The question is which biaxial strain in the (10-10) plane brings the volume per atom of Ti3SiC2 (P6_3/mmc) to 12.52 Å³, within 0.04 Å³. Calculations with PET-MAD-S 1.6 in UPET answer it. The set of possible settings is limited to 0, +1, +2 and +3 %.

At 0 %, the first result is 12.08 Å³.

The value so far is too low. It is known that stretching a crystal usually gives it more volume. This points to +2 %. The run there gave 12.41 Å³.

Fitting a straight line to the last two points puts the target at about +2.7 %. The run at +3 %, the nearest option, gives 12.59 Å³.

No setting meets the target. The neighbouring settings +2 % and +3 % bracket 12.52 Å³. Neither result is within the tolerance. The closer one is +3 %, at 12.59 Å³. A straight line between the two reaches 12.52 Å³ at about +2.6 %.